Calculations with PBE, run in SIESTA, were set up to find the biaxial strain in the (111) plane at which the volume per atom of ZnTe (zinc blende) reached 30.8 Å³, give or take 0.1 Å³. Only a fixed set of settings was available for the simulations: -1, 0, +1 and +2 %.

The first run, at 0 %, gave 30.5 Å³.
With the current value too low, the search drew on a basic fact: stretching a crystal usually gives it more volume. Following it, the next run was made at +1 % and gave 30.9 Å³.
With that, the target of 30.8 Å³ was met, and the search stopped.